At which biaxial strain in the (11-20) plane does the volume per atom of CdTe (wurtzite) reach 35.71 Å³, within 0.06 Å³? Answered by HSE06 calculations in the unnamed plane-wave code. Runs are possible only at 0, +1, +2 and +3 %.

First run at 0 %: 35.37 Å³. Stretching a crystal usually gives it more volume. With the value too low, this points to +1 %, which gives 35.75 Å³. This lies within tolerance. No further runs are needed. For exactly 35.71 Å³, interpolation between runs gives about +0.89 %.